I looked for the biaxial strain in the (001) plane that brings the maximum zone-centre phonon frequency without LO shift of FeNi3 (Cu3Au type) to 290.68 cm⁻¹, within 0.50 cm⁻¹, using r2SCAN in the unnamed code. Runs are limited to -1.2, 0, +1.2 and +2.4 %, and no other settings are available.

Starting at -1.2 %, the result is 301.53 cm⁻¹. That first value was too high, and because it came from the setting at the edge of the range, there's just one direction left to try. 0 % came next and gave 291.95 cm⁻¹.

Still not there, though the change went the right way. The next run, at +2.4 %, gives 287.16 cm⁻¹. A straight line through the last two runs hits the target at about +0.6 %. The nearest setting available is +1.2 %, which gives 289.61 cm⁻¹. That's where the search stops, with no setting inside the tolerance. The target, 290.68 cm⁻¹, lies between what 0 % and +1.2 % give, and those two are neighbours. +1.2 % is the closer of the pair at 289.61 cm⁻¹, and linear interpolation puts the crossing near +0.7 %.

All of the runs mentioned so far are collected here, oldest first:

| strain (%) | max. phonon at Γ, no LO shift (cm⁻¹) |
|---|---|
| -1.2 | 301.53 |
| 0 | 291.95 |
| 2.4 | 287.16 |
| 1.2 | 289.61 |